**Selection of a candidate from crystals that contain carbon on the basis of band gap**

Which of 13 crystals that contain carbon has a band gap of 2.1 eV within 0.1 eV? To answer this, candidates were calculated one after another using PBEsol as implemented in GPAW 26.7.0 with local orbitals. The structures employed here were taken from earlier relaxations performed with PBE.

The following table gives the known mean atomic mass for every candidate.

| candidate | structure | mean atomic mass (u) |
|---|---|---|
| BaCSNCl | P2_1/m | 46.2 |
| TiSi2C3 | P6_3mc | 23.3 |
| Hf2Ta3WC6 | Cm | 96.3 |
| WMoC2 | P-3m1 | 76.0 |
| HfSnPbC | P3m1 | 129.1 |
| ZrSi2C3 | P6_3mc | 30.6 |
| BaTeCNCl | P2_1/m | 65.3 |
| SiC | P6_3mc | 20.0 |
| GeSn3C2 | P3m1 | 75.5 |
| GeSnPbC | P3m1 | 102.6 |
| Ta2CN | P4/nmm | 97.0 |
| SiC | zinc blende | 20.0 |
| HfSi2C3 | P6_3mc | 45.1 |

For crystals that contain carbon, earlier calculations indicate that the band gap is mostly smaller where the mean atomic mass is higher. This relation informed the order in which candidates were examined.

The calculation for Hf2Ta3WC6, the first candidate, gives 0.0 eV. Being below the target, this result points to a lower mean atomic mass. HfSi2C3, with 45.1 u, was therefore calculated next and gives 0.9 eV. This is too low, so a crystal with a lower mean atomic mass was chosen next: SiC (P6_3mc), with a mean atomic mass of 20.0 u. It gives 2.2 eV. This crystal meets the requirement, and no further candidates were examined.